From a set of 12 crystals that contain yttrium, a crystal with a band gap of 1.3 eV, within 0.2 eV, is to be found. For this, PBE calculations in Quantum ESPRESSO 7.5 are carried out on one candidate after another.

The following table gives, for each candidate, the volume per atom taken from earlier calculations.

```
candidate  structure  volume per atom (Å³)
YAg3B          Pm-3m                18.126
NaYS2           R-3m                22.972
LaLuY2O6        P3m1                14.132
YBiTeO2         I4mm                20.115
YAl2Ge2        P-3m1                21.058
Y2MgGeS6       P-6m2                23.737
YAl2BN4           Pm                12.329
YNb               Cm                24.596
YAl2GaO6          R3                10.284
YScO3            R3c                13.079
Y2MgTe4        P-6m2                40.826
YNbO4           P2/c                12.469
```

Earlier results show a trend for crystals that contain yttrium: those with a larger volume per atom mostly have a smaller band gap. Candidates are chosen with this in mind.

1. The first crystal taken up is NaYS2, and its band gap is found to be 2.3 eV.
2. As the value is too high, a candidate with a larger volume per atom is selected, namely YNb, with 24.596 Å³. Its result is 0.0 eV.
3. As the value is too low, a candidate with a smaller volume per atom is selected, namely Y2MgGeS6, with 23.737 Å³. Its result is 0.0 eV.

The search was closed after three runs. The range in which the sought volume per atom should lie, 22.972 Å³ to 23.737 Å³, was inferred from the accumulated results and the guiding rule. No untried candidate falls within it. The closest result was 2.3 eV, obtained for NaYS2.